To find the pressure at which the lattice parameter a of Li2S (antifluorite) is 5.166 Å, within 0.030 Å, I ran a series of calculations with PBEsol in Quantum ESPRESSO 7.5. I should add that I can only run the calculations at 0, 5, 10, 15 and 20 GPa and at nothing in between.

The first setting was 0 GPa, with a result of 5.655 Å. Since the value was too high and pressure usually shortens the lattice parameters, the sensible next step was 10 GPa. It gave 5.342 Å. From a linear estimate based on the last two runs, the target should lie near 15.6 GPa, so I went to the nearest available setting, 15 GPa, and got 5.240 Å. The last two runs, joined by a straight line, point to about 18.6 GPa. I ran the nearest setting available, 20 GPa, which came out at 5.155 Å. Since this lies within the tolerance, the search was complete after four runs.